## Selection by band gap from crystals of space group P6_3mc that contain tellurium

This section searches 11 crystals of space group P6_3mc that contain tellurium for a band gap of 1.44 eV ± 0.07 eV. Calculations use PBE in VASP, one candidate at a time. The table lists the volume per atom of every candidate, taken from earlier calculations.

```
candidate  volume per atom (Å³)
CdHg2Te3                   36.7
Zn2CdTe3                   31.8
Be3Te2Se                   21.1
MgZn2Te3                   31.2
Zn2BeTe3                   27.3
HgTe                       36.8
ZnBe2Te3                   24.9
Mg2ZnTe3                   32.8
Mg2CdTe3                   35.1
Te                         48.1
Cd3Te2Se                   34.1
```

In earlier results for crystals of space group P6_3mc that contain tellurium, volume per atom and band gap mostly move in opposite directions: a larger volume per atom means a smaller band gap. This informs which candidate is tried. For Te, the first candidate, the calculation gives 0.00 eV. Since the value is below the target, Mg2CdTe3 is chosen for its smaller volume per atom (35.1 Å³). Result: 1.49 eV. This crystal fits the search, which ends after two runs.